Looking for the biaxial strain in the (001) plane that gives Zn3Ni3Ge2 (Pm) the wanted density

Task: tune the biaxial strain in the (001) plane until Zn3Ni3Ge2 (Pm) has a density of 8.537 g/cm³, within 0.005 g/cm³. All runs are PBEsol in VASP. The available settings are limited to 0, +0.5, +1 and +1.5 %, and the answer must be sought among these.

The first run, at +1.5 %, gives 8.496 g/cm³. With the value too low and knowing that stretching a crystal usually lowers its density, we step over to +0.5 %. That run gives 8.571 g/cm³. Going by a linear estimate, about +0.95 %. The nearest setting is +1 %, giving 8.535 g/cm³. This falls within the tolerance of the target, and the search ends after three runs.